Finding the biaxial strain in the (0001) plane at which GaInAs2 (R3m) reaches a target mean nearest-neighbour distance

For GaInAs2 (R3m), we look for the biaxial strain in the (0001) plane that brings the mean nearest-neighbour distance to 2.5093 Å, allowing a deviation of 0.0020 Å, and we do so by running PBEsol calculations in VASP. The only settings at which we can run the calculation are 0, +1.2, +2.4 and +3.6 %.

The first run, at +2.4 %, gives 2.5206 Å. We know that stretching a crystal usually moves its atoms apart. With the current value too high, this points us toward +1.2 %, and the run there gives 2.5099 Å. That falls within the tolerance, so no further runs are needed, and the search is complete after two runs.